The task is to find the biaxial strain in the (11-20) plane at which the density of ZnCdSeS (P3m1) reaches 4.88 g/cm³, within 0.01 g/cm³, using MACE-MPA-0 calculations in MACE. Runs are possible at -1.5, 0, +1.5 and +3 % only, so the answer has to be one of these settings.

The search begins at 0 %, with a result of 4.80 g/cm³. The value so far is too low. Since stretching a crystal usually lowers its density, the next setting is -1.5 %, which gives 4.88 g/cm³. This is within the tolerance, and the search ends after two runs.